We are looking for a crystal with a mean nearest-neighbour distance of 2.5089 Å, give or take 0.0200 Å, among 11 crystals of space group P3m1 that contain oxygen. Each candidate is calculated in turn with PBE+D3(BJ), using VASP.

Known values of mean atomic mass for all candidates:

```
candidate  mean atomic mass (u)
Nb2SeO3                   52.13
SrHg2SnO5                 76.39
MgHg2SnO5                 69.35
ZnCuO2                    40.23
CoSO                      35.66
Ta4Se7O                  107.72
AlBiO3                    56.79
AuBiO2                   109.49
CaHg2SnO5                 71.11
BaHg2SnO5                 81.91
MoSnTeO8                  42.75
```

For crystals of space group P3m1 that contain oxygen, earlier data show a larger mean nearest-neighbour distance mostly accompanying a higher mean atomic mass. That trend informs which candidate comes next.

First up is Nb2SeO3, which gives 2.1717 Å.

Below target, hence a candidate with a higher mean atomic mass: BaHg2SnO5, with 81.91 u, giving 2.3353 Å.

Since that is too low, Ta4Se7O is run next for its higher mean atomic mass (107.72 u). It gives 2.5159 Å.

This crystal meets the target of 2.5089 Å, so no further candidates need checking.